Question: at which strain along [111] under uniaxial stress does the volume per atom of ZrW2 (cubic Laves) reach 18.34 Å³, within 0.01 Å³? Calculations with PBEsol in VASP 6.6.1 answer it. Calculations can be done at -1.2, 0, +1.2 and +2.4 % and at no other settings.

The first run, at -1.2 %, gives 18.09 Å³.
Stretching a crystal usually gives it more volume. With the current value too low, the next setting is +1.2 %, which yields 18.25 Å³.
A straight line through the two latest runs hits the target at about +2.5 %. At +2.4 %, the nearest available setting, the result is 18.34 Å³.
The target, 18.34 Å³, is reached within tolerance, so the search ends here after three runs.